### Finding the biaxial strain in the (11-20) plane that gives AlGa4Sb5 (R3m) a chosen mean nearest-neighbour distance

In this part I wanted to find out at which biaxial strain in the (11-20) plane the mean nearest-neighbour distance of AlGa4Sb5 (R3m) reaches 2.629 Å, within 0.002 Å. To answer this I ran calculations with LDA in CP2K 2026.2. I could only run the calculations at -1.6, -0.8, 0, +0.8 and +1.6 %.

I started at 0 % and got 2.624 Å.

Because stretching a crystal usually moves its atoms apart, and my value was too low, I tried +0.8 % next and obtained 2.632 Å.

My search ended without a suitable setting. The target of 2.629 Å falls between the results of 0 % and +0.8 %, and since these are neighbours, there is nothing in between to try. The closest result is 2.632 Å, for +0.8 %. Interpolating linearly, I would expect the target at about +0.50 %.